### Na2SeO (P-6m2): reaching a target density by varying the pressure

For Na2SeO (P-6m2), we look for the pressure that brings the density to 3.531 g/cm³, allowing a tolerance of 0.040 g/cm³. Each run is a PET-MAD-S 1.6 calculation in UPET 0.3.1. For this question, results are available only for 0, 2.5, 5 and 10 GPa.

We start with 0 GPa and obtain 3.112 g/cm³. The result is too low. Physics helps with the next choice here: pressure raises the density. Following this, we move to 5 GPa, which gives 3.544 g/cm³. The result is within the tolerance of the target value, so no further runs are needed. In total the search took two runs.